A search through films that contain niobium for a given surface energy

The task is to pick out, among 11 films that contain niobium, one with a surface energy of 1.6 J/m², within 0.1 J/m². Each candidate is calculated in turn with PBEsol in SIESTA.

Each candidate's mean nearest-neighbour distance has been calculated before, and those values are collected below.

```
candidate     crystal structure    film  mean nearest-neighbour distance (Å)
NbInNi2(110)             P4/mmm   4.4 Å                                2.469
LaNbO4(001)              I4_1/a  14.7 Å                                1.964
Nb3CN2(010)                Amm2   9.1 Å                                2.055
TiNbO4(100)                Cmmm  13.2 Å                                1.913
TiNbCu2(110)               P4mm   6.6 Å                                2.533
Nb2CN(10-10)              P-3m1  10.4 Å                                2.163
Nb3Au2(001)              I4/mmm  22.7 Å                                2.821
NbP(11-20)              WC type   8.2 Å                                2.479
Nb2O5(010)                 Pmmn  19.5 Å                                1.874
NbMo(100)                  P2/m   9.3 Å                                2.619
TaNbCN(010)                Pmm2  11.0 Å                                2.144
```

For films that contain niobium, previous calculations show that those with a larger mean nearest-neighbour distance usually also have a higher surface energy, and the search makes use of this trend.

To start with, Nb2O5(010) is calculated and gives 0.8 J/m². Being too low, the result points towards a larger mean nearest-neighbour distance, so TaNbCN(010) is tried next. Its mean nearest-neighbour distance is 2.144 Å, and it yields 1.7 J/m². That is within the tolerance, so this crystal is the one the search was looking for, found after two runs.